## Search over biaxial strain in the (0001) plane for a set band gap in SnC (P6_3mc)

Calculations with r2SCAN, run in GPAW 26.7.0, are used to find the biaxial strain in the (0001) plane at which SnC (P6_3mc) has a band gap of 0.684 eV to within 0.020 eV. The available settings are limited to 0, +1, +2 and +3 %.

At 0 %, the first result is 1.094 eV. The first run used a setting at one end of the available range, and its value was too high. Only settings on one side therefore remain, and the next is +1 %, which gives 0.999 eV. Moving on in the same direction to +2 % gives 0.848 eV. The straight line through the two most recent runs meets the target at about +3.1 %. At +3 %, the nearest setting, the result is 0.696 eV. That is close enough to 0.684 eV, and the search finishes here.